Searching crystals that contain silicon for a given longitudinal speed of sound

Among 11 crystals that contain silicon, we are looking for one with a longitudinal speed of sound of 5.01 km/s, within 0.08 km/s. We compute the longitudinal speed of sound for one crystal after another, using PET-MAD-S 1.6 in UPET 0.3.1.

The table below lists the volume per atom for each candidate, taken from earlier calculations.

| candidate | volume per atom (Å³) |
|---|---|
| V4MoSi3 (I4/mcm) | 13.3 |
| Mg4SiGe (P4/nmm) | 21.3 |
| TiVSi2 (Cmmm) | 13.6 |
| ZrHfTa2Si2 (Fmm2) | 17.3 |
| Hf2SiC (Pmn2_1) | 16.1 |
| TiW2MoSi5 (Cm) | 13.9 |
| CoSi2 (fluorite) | 12.5 |
| HfSiC2 (R3m) | 13.1 |
| TaNbW2Si6Ge2 (Pm) | 14.3 |
| TaSi2Ge2PbC2 (P2) | 18.1 |
| Zr2Ta2Si3Ge (Pm) | 17.3 |

We can use a trend from earlier results: among crystals that contain silicon, when the volume per atom goes up, the longitudinal speed of sound mostly goes down. So when the longitudinal speed of sound should be lower, we pick a candidate whose volume per atom is larger.

The first candidate is TaSi2Ge2PbC2, which gives 4.61 km/s. As the result falls short of the target, ZrHfTa2Si2, with a smaller volume per atom of 17.3 Å³, is calculated next and gives 4.98 km/s. So this crystal is the one we wanted, and we are done.